Which biaxial strain in the (010) plane gives Pb6SeS5 (C2/m) the wanted minimum direct gap

The task is to find the biaxial strain in the (010) plane at which Pb6SeS5 (C2/m) has a minimum direct gap of 1.536 eV, to within 0.008 eV. The calculations use PBE0@PBE in GPAW. Before the calculations, each structure was relaxed using PBE. The calculations can be set up for the following settings and no others: -1.5, -0.75, 0, +0.75 and +1.5 %.

The first run, at 0 %, gives 1.508 eV. The result falls short of the target. A second run at -1.5 % is needed to see the trend, and it yields 1.407 eV.

A straight line through the last two points hits the target at about +0.42 %. At +0.75 %, the closest available, we obtain 1.537 eV. The value is close enough to the target, so the search ends after three runs.

The table gives each of these runs in the order in which they were carried out.

```
strain (%)  minimum direct gap (eV)
0                             1.508
-1.5                          1.407
0.75                          1.537
```